# Picking a crystal by effective electron mass among crystals that contain phosphorus

The goal is an effective electron mass of 0.81 mₑ, within 0.02 mₑ. There are 9 crystals that contain phosphorus to choose from, and each is calculated with mBJ in VASP only when needed. The crystal structures were relaxed beforehand with PBEsol, a different method from the one used for these values.

Earlier calculations give the minimum direct gap of each candidate, listed in the table below.

| candidate | structure | minimum direct gap (eV) |
|---|---|---|
| Al5GaSb4P2 | Cm | 1.10 |
| LiZnPTe4 | I-4 | 1.44 |
| BaMg2P2 | P-3m1 | 2.40 |
| B3SbAsP | P3m1 | 2.00 |
| BPO4 | I-4 | 10.32 |
| Li2NbPO6 | R3 | 4.46 |
| Li2BiPO6 | R3 | 2.60 |
| Li6AsPO8 | P23 | 6.92 |
| ZnHgPI | Pmm2 | 2.05 |

In earlier results for crystals that contain phosphorus, crystals with a larger minimum direct gap mostly show a larger effective electron mass. That is the rule used here to select candidates.

1. We start with B3SbAsP. Its effective electron mass comes out as 0.33 mₑ.
2. Since the result is too low, we pick a crystal with a larger minimum direct gap, namely Li2BiPO6 (2.60 eV), and get 0.83 mₑ.

Since the result lies within the tolerance, the search is over and this crystal is the one sought.